We look for a crystal with a band gap of 1.0 eV, give or take 0.1 eV, among 8 crystals of space group I-4. The band gap is computed for one candidate after another, with PBE in Quantum ESPRESSO. We took structures that had already been relaxed with PBEsol.

Below is the mean atomic mass for all candidates, known before the search starts.

| candidate | mean atomic mass (u) |
|---|---|
| Ga5Sb4P | 87 |
| BaSrTiSnO6 | 49 |
| GaInCu2Se4 | 78 |
| GaInCu2Te4 | 103 |
| ZrHfSiGeO8 | 42 |
| ScNO4 | 20 |
| GaInCu2S4 | 55 |
| ZnCd2HgTe4 | 125 |

In earlier results for crystals of space group I-4, the ones whose mean atomic mass is higher mostly have a band gap that is smaller, so the mean atomic mass is a useful guide here.

To start, we calculate GaInCu2S4 and get 0.4 eV. Too low a value calls for a lower mean atomic mass. The candidate ZrHfSiGeO8, with 42 u, is calculated next and gives 4.4 eV. The linear estimate from the last two results is a mean atomic mass of about 53 u. We take BaSrTiSnO6, at 49 u the nearest one left, and get 3.1 eV. The search stops here without a match. Going by the results so far and the rule that guided the search, the crystal we are after should have a mean atomic mass between 49 u and 55 u, but none of the candidates not yet tried falls in that range. The closest result came from GaInCu2S4, at 0.4 eV. This took three runs in total.